### Crystals of three elements: looking for a chosen maximum atomic spin moment

Among 12 crystals of three elements I want to find one with a maximum atomic spin moment of 2.3 μB, within 0.2 μB. The maximum atomic spin moment is computed with PBE+U in VASP 6.6.1 for one candidate after another. Here is the volume per atom of each candidate, as found in earlier calculations.

| candidate | structure | volume per atom (Å³) |
|---|---|---|
| Mn3O4F2 | Pnnm | 11.07 |
| GdRh4C | P6/mmm | 15.24 |
| Ba2MnF6 | Cmce | 18.52 |
| K2MnO2 | Ibam | 18.38 |
| Li8CrO6 | P6_3cm | 9.61 |
| RbV4O10 | C2/m | 14.53 |
| V7SnO12 | P1 | 11.10 |
| Tl2NiO4 | Pnma | 15.31 |
| VCrO3 | R3c | 10.49 |
| Ta2Ni3O8 | P-1 | 11.13 |
| Eu2CdCu2 | P4/mbm | 25.48 |
| La3Eu3Al22 | Cm | 21.19 |

Within crystals of three elements, earlier results point to a trend: the volume per atom and the maximum atomic spin moment mostly increase together. I choose the next candidate with this in mind.

My first choice is RbV4O10, with a result of 0.5 μB. The result is too low. The next candidate should have a larger volume per atom, so I take K2MnO2, with 18.38 Å³, and obtain 4.5 μB. A straight line through the last two results puts the target at a volume per atom of about 16.26 Å³. Of the crystals left, Tl2NiO4 comes nearest, at 15.31 Å³, and it gives 1.8 μB. I was aiming for 2.3 μB. By the guiding rule and what I have computed, the volume per atom of the crystal I am after should lie between 15.31 Å³ and 18.38 Å³. None of the remaining candidates sits in that interval, so I end the search. The closest was Tl2NiO4, at 1.8 μB.